This part looks for a crystal among 14 crystals of space group P-4m2 whose band gap is 3.81 eV, with a tolerance of 0.09 eV. Candidates are calculated one after the other with r2SCAN, using VASP. The crystal structures used here had been relaxed beforehand with a different method, PBEsol. The mean atomic mass of each candidate is already known and is listed in the table below.

```
candidate      mean atomic mass (u)
NbAsO4                           39
AlB3N4                           14
La3Si2F                          82
Y2TaNbO8                         48
AlBAs2                           47
HgCdTe2                         142
Mn3Pt                            90
AlTlSb2                         119
Li4Ti2SiPbO10                    29
Ni2PBr                           57
Mg2TeS                           52
YScPt2Sb2                       128
GaInN2                           53
Zn2SeS                           60
```

For crystals of space group P-4m2, previous calculations suggest that a higher mean atomic mass usually goes together with a smaller value of the band gap. The search made use of this trend.

The first calculation is for YScPt2Sb2 and gives 0.73 eV. The result lies below the target, so Li4Ti2SiPbO10 is tried next, as its mean atomic mass is lower (29 u). It gives 2.31 eV. This is too low, so the next candidate has a lower mean atomic mass: AlB3N4, with 14 u. It gives 3.84 eV. The search is complete: AlB3N4 gives 3.84 eV, after three runs in total.